**Maximum zone-centre phonon frequency without LO shift of InCuO2 (P6_3/mmc) as a function of biaxial strain in the (0001) plane**

Task: find the biaxial strain in the (0001) plane at which InCuO2 (P6_3/mmc) has a maximum zone-centre phonon frequency without LO shift of 675 cm⁻¹, within 1 cm⁻¹. The runs use PBE in VASP. The choice of setting is limited to 0, +1.2, +2.4 and +3.6 %.

The first run is at +2.4 %. It gives 672 cm⁻¹. Too low, and one run gives no direction. A second run follows at +1.2 %. It gives 675 cm⁻¹. The result is close enough to 675 cm⁻¹. The search ends after two runs.